Density of ZrHfTi3W3Si8 (Pmm2) as a function of biaxial strain in the (001) plane

The search described here concerns the biaxial strain in the (001) plane at which the density of ZrHfTi3W3Si8 (Pmm2) attains 7.92 g/cm³, allowing a deviation of 0.01 g/cm³. It relies on calculations with PBE, run in VASP. For this purpose, computations are limited to the values -1.2, 0, +1.2 and +2.4 %.

A first calculation is carried out at 0 % and returns 7.85 g/cm³.

The result so far is too low. The relation that stretching a crystal usually lowers its density determines the side on which the search continues, and the calculation at -1.2 % yields 7.92 g/cm³.

With this result the target of 7.92 g/cm³ is met within the tolerance, and the search is complete.